Which of 8 crystals of three elements has an effective hole mass of 0.64 mₑ, within 0.04 mₑ? Candidates are calculated one by one, using AK13 in VASP. Structural relaxation was carried out separately, with HSE06, prior to these calculations. The minimum direct gap of each candidate is known from earlier calculations and is listed below.

<table>
<tr><th>candidate</th><th>structure</th><th>minimum direct gap (eV)</th></tr>
<tr><td>HgPbS2</td><td>P-4m2</td><td>1.77</td></tr>
<tr><td>InAlN2</td><td>P3m1</td><td>1.80</td></tr>
<tr><td>AlInAs2</td><td>P3m1</td><td>1.65</td></tr>
<tr><td>InAlSb2</td><td>P3m1</td><td>1.15</td></tr>
<tr><td>AlInP2</td><td>P3m1</td><td>2.59</td></tr>
<tr><td>HgPbTe2</td><td>P-4m2</td><td>1.22</td></tr>
<tr><td>GaBiO3</td><td>Cm</td><td>4.13</td></tr>
<tr><td>CaSn2O5</td><td>C2/c</td><td>2.89</td></tr>
</table>

Earlier results for crystals of three elements show that those with a larger minimum direct gap mostly have a larger effective hole mass. This guides the choice of candidates. InAlSb2 was calculated first and gives 0.20 mₑ. This is below the target, so a crystal with a larger minimum direct gap was chosen next: InAlN2, whose minimum direct gap is 1.80 eV. It gives 0.66 mₑ. The result lies within tolerance of the target of 0.64 mₑ, so the search closes with this crystal.